The task in this exercise is to find the pressure that brings the lattice parameter c of Ti3Mo2C2N3 (R3m) to 36.8791 Å, to within 0.0300 Å, using PBEsol as implemented in VASP. Calculations are available only at the following settings: 0, 4, 8, 12 and 16 GPa.

A first calculation at 12 GPa returns 37.0025 Å. So far the result is too high. We know that pressure usually shortens the lattice parameters. Following that, the next run uses 16 GPa and yields 36.8697 Å. That value lies close enough to the target of 36.8791 Å, and the search stops after two runs. Between the runs, an interpolation puts exactly 36.8791 Å at roughly 15.72 GPa.